Among 12 crystals of three elements, which one reaches a maximum zone-centre phonon frequency without LO shift of 680.05 cm⁻¹ within 30.00 cm⁻¹? SevenNet-l3i5 calculations in SevenNet 0.13.0 test one candidate at a time.

Each candidate's mean nearest-neighbour distance, as found in earlier calculations, appears in the table below.

```
candidate     structure  mean nearest-neighbour distance (Å)
CoNiPt             Imm2                               2.5664
HfPd4Ge           P-6m2                               2.6481
Ba2As2O5         P2_1/c                               2.0031
Sc3InO6              Cm                               2.0625
PtIrSi     half-Heusler                               2.4681
MnCrB8             P2/m                               1.7883
LaAgO3             R-3c                               2.1964
W3TeO12            Pmm2                               1.8945
In6Br5Cl           C2/m                               3.3120
BaHgS2             R-3m                               2.5486
AlGaO3              R32                               1.9113
Ti2MnIr          P4/mmm                               2.6449
```

The search is guided by a trend seen in earlier results for crystals of three elements: where the mean nearest-neighbour distance is larger, the maximum zone-centre phonon frequency without LO shift is mostly lower.

1. Starting with W3TeO12, the result is 987.09 cm⁻¹.
2. The result is too high. A crystal with a larger mean nearest-neighbour distance follows, PtIrSi at 2.4681 Å, and gives 303.42 cm⁻¹.
3. The last two results, joined by a straight line, call for a mean nearest-neighbour distance near 2.1521 Å. Among those left, LaAgO3 (2.1964 Å) is closest. It gives 483.58 cm⁻¹.
4. A straight line through the two latest results gives about 1.9001 Å for the mean nearest-neighbour distance. The nearest candidate left, AlGaO3 at 1.9113 Å, gives 684.52 cm⁻¹.

This is the crystal that was looked for, and the search stops here.